Using AM05 in SIESTA, we calculate the minimum direct gap of 10 crystals that contain aluminium one at a time until we find one at 0.628 eV, within 0.070 eV. The crystal structures were relaxed beforehand with PBE, a different method from the one used for these values. Below is the mean atomic mass of each candidate, which is available before any of the new calculations.

| candidate | structure | mean atomic mass (u) |
|---|---|---|
| Al2GaInN4 | P3m1 | 37 |
| Al2GaP3 | P3m1 | 36 |
| AlGa2In2N5 | C222_1 | 47 |
| Al3B2As3P2 | R3m | 39 |
| AlGa2In3N6 | Cm | 50 |
| LaYAl2O6 | R32 | 38 |
| AlInO3 | R3 | 38 |
| Al4SbAs2P | R3m | 51 |
| Al2In3P5 | R3m | 55 |
| Sc3AlGa2N6 | Cm | 32 |

Earlier results for crystals that contain aluminium show that those with a higher mean atomic mass mostly have a smaller minimum direct gap. We use this to guide the choice of candidates.

The search begins with Al3B2As3P2, with a minimum direct gap of 0.768 eV. The target lies lower, so we went to a crystal with a higher mean atomic mass: AlGa2In3N6, at 50 u, which gives 0.609 eV. This crystal meets the target within the tolerance, so no further candidates were needed after two runs.